# Identifying a crystal with a chosen band gap among crystals of space group R-3m that contain fluorine

Using PW91 in FLEUR, we calculate the band gap of 11 crystals of space group R-3m that contain fluorine in sequence until one reaches 6.0 eV within 0.2 eV. Prior relaxation of the structures used PBE. Known values of mean atomic mass for the candidates are as follows.

| candidate | mean atomic mass (u) |
|---|---|
| LiGaF4 | 25.4 |
| CsAuF2 | 92.0 |
| CsNaF2 | 48.5 |
| LiScF4 | 21.3 |
| CsAgF2 | 69.7 |
| Sr2NF | 52.1 |
| LiAlF4 | 18.3 |
| CsKF2 | 52.5 |
| CsCuF2 | 58.6 |
| LiTlF4 | 47.9 |
| LiSbF4 | 34.1 |

The choice of the next candidate follows a trend seen in earlier results for crystals of space group R-3m that contain fluorine: a higher mean atomic mass mostly accompanies a smaller band gap.

The search begins with Sr2NF. Its calculated band gap is 1.5 eV.

Too low: the next candidate needs a lower mean atomic mass. LiAlF4, at 18.3 u, yields 6.5 eV.

Drawing a straight line through the last two results suggests a mean atomic mass near 21.7 u. The nearest remaining candidate is LiScF4 (21.3 u), giving 5.9 eV.

The search concludes with this crystal, which matches the target.